We look for the pressure at which the band gap of Li5BiO (F-43m) reaches 1.153 eV, within 0.040 eV, using HSE06@PBE in GPAW. Prior to these calculations, each structure was relaxed using PBEsol. The available settings are 0, 2, 4 and 8 GPa, and runs are limited to these.

A first run at 8 GPa returns 1.528 eV.

Starting from an extreme setting left just one direction open once the first value proved too high. Next in line is 4 GPa, which yields 1.175 eV.

Since this falls within the tolerance, no further run is needed.